We now ask which of 12 crystals of space group I4mm has a volume per atom of 12.846 Å³, within 0.300 Å³. The volume per atom is calculated with SevenNet-0 in SevenNet 0.13.0, one candidate at a time.

The following table shows the mean atomic mass for all candidates, taken as known.

| candidate | mean atomic mass (u) |
|---|---|
| Zr2HfSnPb4O12 | 75.02 |
| InBiTeO2 | 96.68 |
| BaCo2AsP | 72.22 |
| CaLaAlO4 | 38.57 |
| HfWO5 | 63.19 |
| Ni3IrSi2Ge2 | 71.22 |
| ErMn2AlAs | 75.81 |
| Nb3RuCN2 | 59.97 |
| TiTaMo | 108.26 |
| La3ScIn4 | 115.12 |
| LaMgTiO4 | 39.30 |
| SrLaInO4 | 57.91 |

For crystals of space group I4mm, earlier results suggest a simple trend: the mean atomic mass and the volume per atom tend to rise together, so a higher mean atomic mass mostly means a larger volume per atom. We let this trend guide the search. We begin with La3ScIn4, which gives 29.162 Å³. We are above the target, and a crystal with a lower mean atomic mass comes next: CaLaAlO4, at 38.57 u. Its result is 12.316 Å³. A linear estimate gives a mean atomic mass of about 40.98 u. Among the remaining candidates, LaMgTiO4 comes closest at 39.30 u. It gives 12.979 Å³. This is close enough to the target, so we have found the crystal in question.